The question here is at which biaxial strain in the (0001) plane the mean nearest-neighbour distance of Al3GaO6 (R-3) reaches 1.855 Å, within 0.002 Å. Calculations with MACE-MPA-0+D3(BJ) in MACE 0.3.16 are used to answer it. Calculations are available only at the following settings: -2, -1, 0, +1 and +2 %.

The search opens with a run at 0 %, which gives 1.866 Å.

The value so far is too high. Since stretching a crystal usually moves its atoms apart, the next setting to try is −1 %, which gives 1.856 Å.

This is close enough to 1.855 Å to end the search, which took two runs in total.